For Al6CuIr (P-6m2), the pressure giving a density of 5.667 g/cm³ within 0.010 g/cm³ is searched for, using PBE as implemented in GPAW. The settings considered here are restricted to 0, 1.5, 3 and 6 GPa.

A first calculation at 0 GPa gives 5.533 g/cm³. It is known that pressure raises the density. With the current value too low, the calculation was therefore repeated at 3 GPa, which yielded 5.670 g/cm³. This lies within the tolerance, and the search was concluded after two runs. An exact value of 5.667 g/cm³ would correspond, by interpolation between the runs, to roughly 2.93 GPa.